Among 10 crystals that contain calcium, one with a minimum direct gap of 1.610 eV within 0.200 eV is the goal. We compute the minimum direct gap candidate by candidate with PBE in VASP. The table below lists the mean atomic mass of each candidate, which is already known.

```
candidate             mean atomic mass (u)
BaCaSn2O6 (Imm2)                     51.08
Ca2GaSbO6 (P4/mmm)                   36.76
Ca4ZnO5 (I4/m)                       30.57
CaGa2P2 (P6_3/mmc)                   48.29
CaSc2Si2 (P4mm)                      37.23
CaSO4 (Pmn2_1)                       22.69
BaSrCaMgSi2O8 (P3m1)                 33.82
Sr2CaMoO6 (Fm-3m)                    40.73
K2CaC2O6 (R-3m)                      21.66
CaTiO3 (Amm2)                        27.19
```

Earlier results indicate that, within crystals that contain calcium, the minimum direct gap is mostly smaller where the mean atomic mass is higher. This trend guides the selection.

For the first candidate, Ca4ZnO5, the calculation gives 3.047 eV. The value lies above the target, and CaSc2Si2, with a higher mean atomic mass of 37.23 u, comes next. The calculation yields 0.536 eV. The linear estimate from the two latest results points to a mean atomic mass near 34.38 u. The closest remaining candidate is BaSrCaMgSi2O8, at 33.82 u, which yields 4.774 eV. A straight line through the last two results puts the target at a mean atomic mass of about 36.37 u. Of the candidates left, Ca2GaSbO6 comes nearest with 36.76 u, and it gives 1.698 eV. This crystal is the one the search looks for, so the search ends.